There are 14 films with (100) faces that contain nitrogen to choose from, and the goal is an ionisation energy of 5.66 eV within 0.09 eV. Candidates are calculated in turn with HSE06@PBE in GPAW 26.7.0. Before these calculations, the structures had been relaxed with PBEsol.

Here is the band gap of each candidate, taken from earlier calculations:

```
candidate       crystal structure    film  band gap (eV)
Ga2InN3(100)               Cmc2_1   9.9 Å          2.324
ZnSiN2(100)                Pna2_1  13.1 Å          3.541
AlGa4N5(100)                  I-4   3.5 Å          1.538
InAlN2(100)                Pna2_1  14.3 Å          2.143
MgGeN2(100)                Pna2_1  13.7 Å          2.707
GaInN2(100)                Pmn2_1  10.0 Å          1.824
CsCNO(100)                   Pnma   3.9 Å          5.708
NaLiAsPN4(100)                I-4  12.4 Å          2.255
SrZnNF(100)                P4/nmm   7.3 Å          2.103
AlGa2P2N(100)                Imm2   7.2 Å          1.292
AlB2N3(100)                 I-4m2   8.1 Å          2.794
GaNO4(100)                    I-4   6.8 Å          4.504
Si2GeN4(100)               P2_1/m  13.5 Å          2.681
TaNO(100)                    C2/m  18.6 Å          3.642
```

Earlier results for films with (100) faces that contain nitrogen show that those with a larger band gap mostly have a higher ionisation energy. That guides the choice of the next candidate. The search begins with AlB2N3(100), which gives 6.38 eV. The last result lies above the target. Going to a smaller band gap, the choice is GaInN2(100) with 1.824 eV, giving 6.22 eV. That is too high, so the next pick has a smaller band gap: AlGa2P2N(100), with 1.292 eV. It gives 5.58 eV. This is close enough to 5.66 eV, and the search ends here after three runs.